**Target net spin moment per atom among films that contain titanium**

Using r2SCAN in the unnamed plane-wave code, I calculate the net spin moment per atom of 15 films that contain titanium one at a time until one gives 0.163 μB within 0.020 μB. The geometries used here had been relaxed with PBEsol in advance. For each candidate, the density of states near the Fermi level is available from earlier calculations:

```
candidate	crystal structure	film	DOS within 0.2 eV of the Fermi level (states/eV per atom)
Ti2Co3Pt3(111)	–	8 Å, Pt at the surface	0.68
Ti2Nb2SO7(100)	–	13 Å, S at the surface	0.36
Ti2Ta4C3(10-10)	–	8 Å, Ti at the surface	0.48
Ti3Sn(110)	Fm-3m	4.6 Å	0.85
TiVGe4(110)	F222	8.5 Å	0.46
ZrTi3CrN5(110)	I4mm	6.4 Å	0.33
Ti3CrN4(010)	C2/m	7.4 Å	0.33
TiVO4(100)	P-42_1m	4.6 Å	0.25
Ti3SO5(110)	–	10 Å, S at the surface	0.12
Zr3TiW2C6(11-20)	–	9 Å, Ti at the surface	0.33
TiRuO4(010)	–	13 Å, O at the surface	0.34
Zr2Ti2VN5(010)	Imm2	4.4 Å	0.51
Ti3CrCN3(010)	Cm	4.5 Å	0.43
Ti2Co3Rh3(111)	–	8 Å, Rh at the surface	0.78
TiNbO4(100)	I-4m2	5.9 Å	0.28
```

My choice was guided by earlier results for films that contain titanium. In these, a higher density of states near the Fermi level mostly comes with a larger net spin moment per atom.

I start with Ti3CrCN3(010), whose net spin moment per atom comes out at 0.240 μB.

Since the value is above the target, I choose ZrTi3CrN5(110), whose density of states near the Fermi level is lower at 0.33 states/eV per atom. Its result is 0.283 μB.

Contrary to the rule of thumb, ZrTi3CrN5(110) took the value further from the target. The density of states near the Fermi level clearly does not decide everything, and I go on. Since the value is above the target, I choose Ti3SO5(110), whose density of states near the Fermi level is lower at 0.12 states/eV per atom. Its result is 0.020 μB.

A linear estimate from the last two results points to a density of states near the Fermi level near 0.23 states/eV per atom. The closest remaining candidate is TiVO4(100), at 0.25 states/eV per atom, which gives 0.167 μB.

It matches the target of 0.163 μB, so the search ends with this crystal.